Worked exercise: using PBEsol in Quantum ESPRESSO, determine the biaxial strain in the (111) plane for which the volume per atom of BP (zinc blende) equals 10.75 Å³ to within 0.06 Å³. The settings at which a run can be made are -4.5, -3, -1.5 and 0 %, and none besides.

We begin at 0 % and obtain 11.55 Å³. Our value is too high at this stage. Since stretching a crystal usually gives it more volume, the next setting to try is −1.5 %, and it gives 11.24 Å³.

A straight line through the last two runs reaches the target at about −3.9 %. The nearest available setting is −4.5 %, which gives 10.64 Å³. With the target bracketed by −4.5 % and −1.5 %, the next trial is at −3 %, which returns 10.94 Å³. The target of 10.75 Å³ lies between the results for −4.5 % and −3 %, which are neighbouring settings, but neither result is within the tolerance. The closer of the two is −4.5 %, with 10.64 Å³. A straight line between the two results reaches the target at about −4.0 %.